Runs with r2SCAN in VASP are used to find the strain along [0001] under uniaxial stress at which the band gap of SiGe (P-3m1) equals 0.35 eV within 0.01 eV. Calculations are available only at the following settings: 0, +1.2, +2.4 and +3.6 %.

A first calculation at 0 % yields 0.41 eV. Starting at an extreme setting gave a value above the target. The remaining candidates therefore all lie on one side, and +2.4 % is tried next. The result is 0.31 eV.

The linear estimate from the last two runs is about +1.4 %. We take +1.2 %, the nearest setting available, and obtain 0.35 eV. The search is complete, since the result now meets the target of 0.35 eV within the tolerance. It used three runs.